The task is to identify, from 11 crystals that contain oxygen, a crystal whose band gap equals 4.27 eV within 0.20 eV. I proceed candidate by candidate, calculating the band gap with PBE+D3 in CP2K. Before these calculations, I relaxed the structures with a different method, PBE. The table below gives the mean atomic mass of every candidate, which was known before the search began.

| candidate | structure | mean atomic mass (u) |
|---|---|---|
| CsInSO | Pmm2 | 73.9 |
| SiO2 | I4/mmm | 20.0 |
| Zn2GaIn3O8 | R-3m | 48.1 |
| InHO2 | Pmn2_1 | 37.0 |
| MgZnAl4O8 | F-43m | 23.3 |
| LaLuO3 | P3m1 | 72.4 |
| Na2BiSbO4 | C2 | 55.1 |
| Mg10ZnCdO12 | P-1 | 25.5 |
| Mg3Sn2O5 | Immm | 39.0 |
| ZnAlInO4 | R3m | 38.7 |
| GeSnS2O2 | Cmmm | 47.9 |

Among crystals that contain oxygen, a higher mean atomic mass has mostly gone together with a smaller band gap in earlier results, and I let this guide my choice.

A first calculation, for Zn2GaIn3O8, gives 1.25 eV.

As the value is too low, I went on to SiO2, whose mean atomic mass of 20.0 u is lower. The calculation gives 5.26 eV.

A straight line through the last two results puts the target at a mean atomic mass of about 26.9 u. Of the remaining candidates, Mg10ZnCdO12 comes nearest, at 25.5 u, and it gives 2.91 eV.

From the last two results, a linear estimate gives a mean atomic mass of about 22.3 u for the target. The candidate left with the closest mean atomic mass is MgZnAl4O8 (23.3 u), and it gives 4.29 eV.

That matches the target of 4.27 eV, and the search among the crystals is complete.